**Screening of crystals that contain oxygen for a target density**

Among 16 crystals that contain oxygen, a crystal with a density of 4.3 g/cm³, within 0.3 g/cm³, was sought. The density was calculated for one candidate at a time with PET-OMAD-S in UPET 0.3.1.

The following table lists the known mean atomic mass of each candidate.

| candidate | mean atomic mass (u) |
|---|---|
| WSnO5 (Pmn2_1) | 54.65 |
| Ba2TaInO6 (P4/mmm) | 66.64 |
| Ba3ZrRu2O9 (P6_3/mmc) | 56.62 |
| HfGeO3 (Amm2) | 59.82 |
| Na2MoSiO6 (R-3) | 26.60 |
| Ir3WO8 (R-3) | 74.04 |
| HfSnO4 (P2_1/c) | 60.20 |
| MgZnSn2O6 (Pm) | 42.31 |
| HfPbO3 (P4mm) | 86.74 |
| La3Ti2N3O4 (I-4m2) | 51.54 |
| ZnSi2SnO6 (C2/c) | 33.63 |
| Si3SnO8 (P3) | 27.58 |
| CdHgW2O8 (P2) | 67.39 |
| Ga3In5O12 (P1) | 48.76 |
| YScSi2O7 (C2) | 27.46 |
| HfO2 (C2/m) | 70.16 |

The choice of candidates relied on earlier results for crystals that contain oxygen, in which the density is mostly higher where the mean atomic mass is higher.

The first candidate is Ga3In5O12, with a density of 7.3 g/cm³.

Since the value exceeds the target, YScSi2O7 was taken next because of its lower mean atomic mass of 27.46 u. The result is 3.8 g/cm³.

A straight line through the last two points reaches the target at a mean atomic mass of about 30.50 u. Among the candidates not yet calculated, Si3SnO8 (27.58 u) is closest and yields 2.6 g/cm³.

Against the rule of thumb, Si3SnO8 lies further from the target. Other factors than the mean atomic mass evidently matter. The search continues. Since the value falls short of the target, MgZnSn2O6 was taken next because of its higher mean atomic mass of 42.31 u. The result is 6.0 g/cm³.

From a straight line through the previous two results, the target corresponds to a mean atomic mass of about 34.95 u. ZnSi2SnO6, at 33.63 u, is nearest among those left. Its result is 4.2 g/cm³.

With this result within the tolerance, the search is complete. It required five runs.